To find the biaxial strain in the (001) plane at which AgI (rock salt) has a minimum direct gap of 3.462 eV (within 0.006 eV), I did a series of HSE06@PBE runs with GPAW. For the geometries, I used structures that had been relaxed with PBEsol beforehand. Bear in mind that the only settings available for runs are -0.8, 0, +0.8 and +1.6 %.

To begin with I did a run at 0 % and got 3.580 eV. Since the result is above the target and one run says nothing about the direction, I ran a second calculation at -0.8 %, which came to 3.585 eV. Since the last step took the value further from the target, I switched to +0.8 %, on the other side, which gave 3.520 eV. Going by a straight line through the two most recent runs, the target should lie near +2.23 %. I used the nearest available setting, +1.6 %, which gave 3.465 eV. That falls within the tolerance, so no further runs were needed.